Which of 10 point defects in crystals that contain bismuth has a substitution energy of −1.16 eV, within 0.10 eV? The substitution energy is calculated with SevenNet-0+D3(BJ) in SevenNet, one candidate at a time.

The distance to the site's neighbours of each candidate, known from earlier calculations, is listed below.

| candidate | crystal structure | defect | mean distance to neighbours (Å) |
|---|---|---|---|
| MnBi2Te2Se2 | Cm | I-doped, cell of 28 atoms | 3.1346 |
| BiSBr | Pnma | Sn-doped, cell of 24 atoms | 2.8640 |
| Bi3Sb3Te5Se4 | Cm | Cl-doped, cell of 30 atoms | 3.1676 |
| Bi2Sb2Te3Se3 | – | Cl-doped, sheet, cell of 20 atoms | 3.1896 |
| InBi3Se6 | Cm | Ti-doped, cell of 30 atoms | 2.6088 |
| AlBiO3 | R3c | Ti-doped, cell of 40 atoms | 1.9732 |
| Bi3SbTe5Se | P1 | Sn-doped, cell of 30 atoms | 3.0861 |
| NaTi2BiO6 | C2/m | N-doped, cell of 30 atoms | 1.9452 |
| Bi2Te2S | R-3m | Sb-doped, cell of 35 atoms | 2.9844 |
| Bi2BrClO2 | Imma | Cd-doped, cell of 24 atoms | 2.3822 |

The choice is guided by earlier results for point defects in crystals that contain bismuth: a larger distance to the site's neighbours usually comes with a lower substitution energy. For N-doped NaTi2BiO6, the first candidate, the substitution energy is 4.06 eV. Too high. Next is a crystal with a larger distance to the site's neighbours: Cl-doped Bi2Sb2Te3Se3, at 3.1896 Å. It gives −1.12 eV. That is close enough to the target, and this crystal is the one looked for.